This search runs through 12 crystals that contain sodium one at a time, calculating the maximum zone-centre phonon frequency without LO shift with PBEsol in the unnamed code, until one gives 182 cm⁻¹ within 20 cm⁻¹. Previous calculations provide the following volume per atom for the candidates.

| candidate | structure | volume per atom (Å³) |
|---|---|---|
| NaAu2 | cubic Laves | 19.8 |
| NaPN2 | I-42d | 10.8 |
| Na2LiCuSe2 | P-6m2 | 19.7 |
| Na2TlAgO2 | I4mm | 17.3 |
| BaNaZr2O6 | P4/mmm | 14.4 |
| Na3Y2ScO6 | C2/m | 13.0 |
| NaLiTe2 | P6_3/mmc | 27.4 |
| NaCd4P3 | R-3m | 22.1 |
| Ba2Na4SrCaBi4 | C2/m | 32.9 |
| Na2Au2TeSe | P4mm | 22.8 |
| NaGaSnS4 | I-4 | 25.5 |
| Th3Na | Cu3Au type | 30.3 |

The choice of the next candidate follows a trend from earlier results for crystals that contain sodium: where the volume per atom is larger, the maximum zone-centre phonon frequency without LO shift is mostly lower.

First, NaAu2 is calculated. Result: 208 cm⁻¹. Too high. A crystal with a larger volume per atom is chosen, NaCd4P3 (22.1 Å³), and gives 266 cm⁻¹. With NaCd4P3, the value moved away from the target instead of toward it. The volume per atom is only a rough guide. The search proceeds. Since the value is above the target, the search moves to a larger volume per atom. NaGaSnS4, at 25.5 Å³, yields 362 cm⁻¹. The result for NaGaSnS4 runs against the expected trend. The volume per atom does not fully determine the outcome. Further candidates follow. Since the value is above the target, the search moves to a larger volume per atom. Th3Na, at 30.3 Å³, yields 197 cm⁻¹. This matches 182 cm⁻¹ within the tolerance. The search ends here.